Searching point defects in crystals that contain lithium for a wanted defect formation energy

I looked for a defect formation energy of 2.5 eV, within 0.2 eV, among 12 point defects in crystals that contain lithium. Each candidate was calculated in turn, using PBE in VASP. Below is what earlier calculations give for the outward shift of the neighbours of each candidate.

| candidate | crystal structure | defect | mean outward shift of neighbours (Å) |
|---|---|---|---|
| Li2GeTeO6 | R3 | Ge vacancy, cell of 39 atoms | 0.14 |
| LiMg | Amm2 | Mg vacancy, −1.5% biaxial strain in the (10-10) plane, cell of 31 atoms | -0.03 |
| CsLiBr2 | P4/nmm | Li vacancy, cell of 31 atoms | 0.18 |
| LiGeB4 | Pmmm | Li-on-Ge antisite, cell of 24 atoms | -0.02 |
| LiNbMnO4 | P4_322 | Li vacancy, cell of 27 atoms | 0.13 |
| LiAuS | Fddd | Au vacancy, cell of 23 atoms | -0.03 |
| Li3As | P6/mmm | Li vacancy (2-fold site), cell of 31 atoms | -0.04 |
| LiMg6GaO8 | P4/mmm | O vacancy (next to 6 Mg), cell of 31 atoms | 0.01 |
| Sr2LiCoN2 | P4_2/mnm | Co vacancy, cell of 23 atoms | 0.16 |
| LiPd2Sn | Heusler | Sn-on-Li antisite, cell of 32 atoms | -0.01 |
| LiB2C4 | Cmmm | Li vacancy, cell of 27 atoms | 0.02 |
| LiMgAs | half-Heusler | Mg vacancy, cell of 47 atoms | 0.10 |

Among point defects in crystals that contain lithium, a larger outward shift of the neighbours mostly goes with a higher defect formation energy. That guides the choice here.

First up was the Li vacancy in LiNbMnO4. The result was 2.8 eV.

Too high. Next was the Mg vacancy in LiMgAs, with a smaller outward shift of the neighbours of 0.10 Å. The result was 3.3 eV.

The rule of thumb failed for the Mg vacancy in LiMgAs. Its result moved away from the target, so outward shift of the neighbours doesn't decide everything. The search went on. To lower the result, the Li vacancy in LiB2C4 is chosen for its smaller outward shift of the neighbours of 0.02 Å. It gives 2.3 eV.

That matches 2.5 eV within the tolerance. This is the one. It took three runs.